The question was which pressure brings the lattice parameter a of SnPbO3 (cubic perovskite) to 3.9949 Å, give or take 0.0030 Å. I answered it with LDA runs in CP2K. Keep in mind that the settings are limited to 0, 2, 4 and 8 GPa.

First I tried 0 GPa. The result was 4.0233 Å. The value is too high. From physics, pressure usually shortens the lattice parameters. So the next run uses 4 GPa. The result is 3.9930 Å. This lies within the tolerance of the target. The search took two runs.